**Finding the strain along [001] under uniaxial stress that gives Ba2LaNbO6 (C2/m) a wanted mean nearest-neighbour distance**

For Ba2LaNbO6 (C2/m), we search for the strain along [001] under uniaxial stress that yields a mean nearest-neighbour distance of 2.1750 Å, allowing a deviation of 0.0009 Å. Each trial is a calculation with PET-OMAD-S in UPET. The calculations, however, can only be carried out at -1.5, 0, +1.5 and +3 %, and at no other settings.

Starting at 0 %, we obtain 2.1676 Å. The result up to this point is too low. It is known that stretching a crystal usually moves its atoms apart, so the setting has to be shifted accordingly, and with +3 % the calculation gives 2.1788 Å. A linear estimate from the last two runs places the target at roughly +2.0 %, so the next run is at the nearest available setting, +1.5 %. It gives 2.1754 Å. That is within the tolerance around the target of 2.1750 Å, which brings the search to an end.